The aim is to determine the strain along [0001] under uniaxial stress at which the mean nearest-neighbour distance of Cu3SeS2 (P-6m2) reaches 2.2691 Å to within 0.0008 Å. The question is addressed through calculations with SevenNet-l3i5 in SevenNet. Runs were possible at -2.4, -1.2, 0, +1.2 and +2.4 % only, and the discussion below is confined to these settings.

The search begins at 0 %, where the result is 2.2649 Å.

At +1.2 %, the calculation gives 2.2694 Å. This setting was selected because the preceding value was too low and because stretching a crystal usually moves its atoms apart.

This lies within the tolerance, and the search therefore ends after two runs.